For Li2SnN2 (P-3m1), the shear strain between [0001] and [1-100] is to be found at which the mean nearest-neighbour distance comes to 2.077 Å ± 0.001 Å. Each setting is calculated with r2SCAN+rVV10 in the unnamed plane-wave code. The possible settings for a run are limited to 0, +1.12, +2.25 and +3.38 %, so the answer has to be found among these values.

Run 1 is made at 0 %. It gives 2.091 Å. The value obtained at the extreme setting used first is too high. This leaves only the settings on one side to be examined, beginning with +2.25 %, for which the calculation gives 2.080 Å.

The last two runs, joined by a straight line, point to roughly +2.9 %. The closest setting that can be used is +3.38 %, and it yields 2.075 Å. The target of 2.077 Å is bracketed by the neighbouring settings +2.25 % and +3.38 %, but it is reached by neither of them within the tolerance. The smaller deviation belongs to +3.38 %, with 2.075 Å. Drawing a straight line between the two results, the target would lie at about +2.9 %.

The following table gathers the runs described so far, listed in the sequence in which they were performed.

| strain (%) | mean nearest-neighbour distance (Å) |
|---|---|
| 0 | 2.091 |
| 2.25 | 2.080 |
| 3.38 | 2.075 |